**Solution: picking one of the films with (11-20) faces with a set electron affinity**

The task is to find, among 14 films with (11-20) faces, one with an electron affinity of 4.03 eV within 0.10 eV. Each candidate is calculated in turn with r2SCAN+rVV10 in the unnamed plane-wave code.

From earlier calculations, the candidates have the band gaps shown in the table.

```json
[
  {"candidate": "CaClF(11-20)", "crystal structure": "P6_3/mmc", "film": "9.8 Å", "band gap (eV)": 5.675},
  {"candidate": "Si3PbC4(11-20)", "crystal structure": "P3m1", "film": "8.1 Å", "band gap (eV)": 0.380},
  {"candidate": "WSiC2(11-20)", "crystal structure": "P3m1", "film": "4.6 Å", "band gap (eV)": 0.318},
  {"candidate": "Al3GaP2N2(11-20)", "crystal structure": "P3m1", "film": "5.2 Å", "band gap (eV)": 1.649},
  {"candidate": "CdPbSeS(11-20)", "crystal structure": "R3m", "film": "8.3 Å", "band gap (eV)": 1.996},
  {"candidate": "BaMg2As2(11-20)", "crystal structure": "P-3m1", "film": "13.4 Å", "band gap (eV)": 1.690},
  {"candidate": "SiC2(11-20)", "crystal structure": "P3m1", "film": "8.8 Å", "band gap (eV)": 0.148},
  {"candidate": "SrCaCu2P2(11-20)", "crystal structure": "P-3m1", "film": "4.0 Å", "band gap (eV)": 1.015},
  {"candidate": "HgZnTe2(11-20)", "crystal structure": "R3m", "film": "6.8 Å", "band gap (eV)": 1.391},
  {"candidate": "LaY3O6(11-20)", "crystal structure": "P3m1", "film": "5.6 Å", "band gap (eV)": 2.974},
  {"candidate": "ZnS(11-20)", "crystal structure": "wurtzite", "film": "7.7 Å", "band gap (eV)": 3.239},
  {"candidate": "LiTaO3(11-20)", "crystal structure": "R3c", "film": "5.2 Å", "band gap (eV)": 4.428},
  {"candidate": "Si5Ge(11-20)", "crystal structure": "P3m1", "film": "3.9 Å, H-capped", "band gap (eV)": 2.366},
  {"candidate": "Si2Ge(11-20)", "crystal structure": "P3m1", "film": "3.9 Å, H-capped", "band gap (eV)": 2.384}
]
```

Among films with (11-20) faces, a larger band gap has mostly gone with a smaller electron affinity in earlier results, so the search uses this as a guide. The search begins with SiC2(11-20), which gives 4.89 eV. Since the value is too high, the search moves to a larger band gap. The choice is HgZnTe2(11-20) (1.391 eV), which gives 3.88 eV. Next comes SrCaCu2P2(11-20), whose band gap of 1.015 eV is nearest to 1.206 eV, where a straight line through the last two results reaches the target. It gives 2.51 eV. With SrCaCu2P2(11-20), the result moved away from the target, which the rule of thumb did not predict. Band gap is not everything, and the search continues. To bring the value up, WSiC2(11-20) is taken next, since its band gap is smaller (0.318 eV). The result is 4.60 eV. A straight line through the last two results puts the target at a band gap of about 0.508 eV. Of the crystals left, Si3PbC4(11-20) comes nearest (0.380 eV) and gives 3.98 eV. The search therefore ends here, after five runs, with the crystal that reaches 4.03 eV.